### Screening crystals that contain aluminium for a target band gap

Which of 13 crystals that contain aluminium has a band gap of 5.15 eV, within 0.20 eV? To find out, we calculate the band gap for one candidate after another with mBJ in VASP. Structure relaxation was done separately with PBE before the calculations shown here. We already have the mean atomic mass for all candidates, and it is listed here.

```
candidate           mean atomic mass (u)
AlB5N6 (R3)                           14
AlIn3O6 (R3)                          47
LuAl2GaO6 (R3)                        39
Al3As2P (Imm2)                        44
Al4As3P (I-42m)                       45
ZnAlGaO4 (R3m)                        32
AlGaIn3As2P3 (Cm)                     68
Al3GaO6 (Cm)                          25
AlInP2 (P-4m2)                        51
Al4BiSb2As (I-42m)                    79
Y5Al3O12 (P-1)                        36
Al7GaN8 (P3m1)                        23
Al4GaN5 (R3m)                         25
```

For crystals that contain aluminium, earlier results suggest that the mean atomic mass and the band gap mostly move in opposite directions, so those with a higher mean atomic mass tend to have a smaller band gap. This guides the choice. The search begins with Al3As2P, at 2.22 eV. Below target. A candidate with a lower mean atomic mass is taken: AlB5N6, mean atomic mass = 14 u, giving 6.76 eV. That is too high, so a crystal with a higher mean atomic mass is next: ZnAlGaO4, whose mean atomic mass is 32 u. It gives 3.42 eV. The linear estimate from the last two results is a mean atomic mass of about 23 u, so we take Al7GaN8, whose mean atomic mass of 23 u is nearest among those left. It gives 4.38 eV. The search is closed without a match. In the course of four runs, the computed results and the search rule together indicated that the crystal we want should have a mean atomic mass between 14 u and 23 u, yet none of the candidates still left to try has a mean atomic mass in that span. The closest we came was with Al7GaN8, at 4.38 eV.